I used PBE+D3(BJ) in VASP to find which of 14 crystals of space group C2/m reaches a maximum zone-centre phonon frequency without LO shift of 336.3 cm⁻¹. The tolerance was 6.0 cm⁻¹, and each run covered one candidate.

Each candidate's bulk modulus is known from earlier calculations, as follows:

```
candidate	bulk modulus (GPa)
MgZnBr4	21.5
CaMgH4O4	47.8
MgCdCl4	22.1
PtSnSe2S2	38.5
As2S3	32.2
Sb4Te5Se	39.4
LiBiI4	14.9
CaMg2I6	16.2
CaCdCl4	20.0
Pt3Se4S2	66.2
LiBiBr4	15.1
CaCdI4	15.6
Zr3Se4S2	36.8
PtSnS4	41.9
```

The choice was guided by earlier results for crystals of space group C2/m. In those, a higher bulk modulus mostly came with a higher maximum zone-centre phonon frequency without LO shift.

The first candidate is CaCdCl4. Its maximum zone-centre phonon frequency without LO shift comes out as 254.3 cm⁻¹. Too low, so I picked MgZnBr4, whose bulk modulus is higher at 21.5 GPa. Its result is 281.1 cm⁻¹. The result is below the target. I moved to a crystal with a higher bulk modulus, MgCdCl4 with 22.1 GPa. It comes out at 296.7 cm⁻¹. This falls short. As2S3 has a higher bulk modulus, 32.2 GPa, so I tried it next. It gives 340.2 cm⁻¹. The answer is As2S3, at 340.2 cm⁻¹.